At which biaxial strain in the (001) plane does the Fermi velocity of Mo (bcc) come to 7.616 ×10⁵ m/s, within 0.020 ×10⁵ m/s? We answer this with calculations using PBEsol in GPAW. Calculations were possible only at 0, +0.8, +1.6 and +2.4 %.

The first run, at 0 %, gives 8.006 ×10⁵ m/s. Because the starting setting was already at the edge of the range, a result that is too high leaves the search with only one direction to move in. Trying +0.8 % next gives 7.907 ×10⁵ m/s. That moved in the right direction, though not far enough. The next run is further on, at +1.6 %, with 7.780 ×10⁵ m/s. A linear estimate from the last two runs puts the target near +2.63 %, so we run at +2.4 %, the closest setting available, and get 7.610 ×10⁵ m/s. That is close enough to the target of 7.616 ×10⁵ m/s, and the search stops after four runs.